### A search over crystals of space group I-4 for a chosen Debye temperature

In this exercise we look among 15 crystals of space group I-4 for one with a Debye temperature of 312.09 K, within 10.00 K. The Debye temperature is calculated for one candidate at a time with SevenNet-l3i5+D3(BJ) in SevenNet 0.13.0.

For every candidate the mean nearest-neighbour distance is known from earlier calculations, and the table below summarises these values.

```
candidate,mean nearest-neighbour distance (Å)
Hf2SiGeO8,1.7914
AlCu2BSe4,2.1988
Al4GaAsP4,2.3635
BaSrTiSnO6,2.1393
Al4GaAs4P,2.4073
GaIn4P5,2.4600
Zn4SiSnO8,1.8468
Al4GaP5,2.3550
AlGaAg2S4,2.3308
Zn4SiGeO8,1.7852
LiPbBO4,1.6369
GaIn4N5,2.0678
ZrHfGe2O8,1.8462
Zn2GePbP4,2.3781
GaIn4Sb5,2.7415
```

The choice of candidates is guided by earlier results for crystals of space group I-4, in which a larger mean nearest-neighbour distance mostly comes with a lower Debye temperature.

We begin the search with BaSrTiSnO6, obtaining a Debye temperature of 520.28 K. The result lies above the target. Following the rule of thumb, we pick a crystal whose mean nearest-neighbour distance is larger, namely GaIn4Sb5 (2.7415 Å), and obtain 156.78 K. A straight line through the last two results puts the target at a mean nearest-neighbour distance of about 2.4842 Å. Nearest remaining: GaIn4P5 (2.4600 Å), which gives 313.63 K. This matches the target of 312.09 K, so the search stops after three runs.